Which of 12 crystals that contain indium has an elastic constant C11 of 42.70 GPa, within 9.00 GPa? The elastic constant C11 is calculated with MACE-MPA-0 in MACE, one candidate at a time. The following table collects the volume per atom of the candidates from earlier calculations.

```
candidate   structure  volume per atom (Å³)
InAuPd2Sn        P3m1                 20.05
In2O            Pn-3m                 22.22
Ti4In2SiO       P-3m1                 16.14
In2Ni          I4/mcm                 18.89
InAuSe2          P3m1                 30.04
In5B2Sb7          R3m                 31.02
Mg2Ga3InO8       R-3m                 11.36
GaInS3            R-3                 20.67
Mg2MnIn       Heusler                 19.98
AlInCd2O5    P6_3/mmc                 13.63
InPbS2         P4/mmm                 25.16
AlInIr6        P4/mmm                 15.12
```

To choose among the candidates, we use what earlier results for crystals that contain indium show: a larger volume per atom mostly comes with a lower elastic constant C11. The search starts with Ti4In2SiO, which gives 123.63 GPa. That is too high, so the next candidate has a larger volume per atom: In2O, with 22.22 Å³. It gives 40.23 GPa. This crystal meets the target of 42.70 GPa, and the search stops after two runs.